**Pressure required for a target lattice parameter a in SrCaHf2O6 (P4/mmm)**

For SrCaHf2O6 (P4/mmm), the pressure giving a lattice parameter a of 4.007 Å, within 0.003 Å, is located through PBEsol calculations in ABINIT. Only the following settings are available for runs: 0, 2.5, 5 and 10 GPa.

At 0 GPa, the result is 4.077 Å.

Pressure usually shortens the lattice parameters. As the value is too high, 2.5 GPa is the next setting to try. It gives 4.058 Å.

A linear estimate from the last two runs puts the target at about 9.2 GPa. The run at 10 GPa, the closest setting, gives 4.008 Å.

This is close enough to 4.007 Å. The search is complete.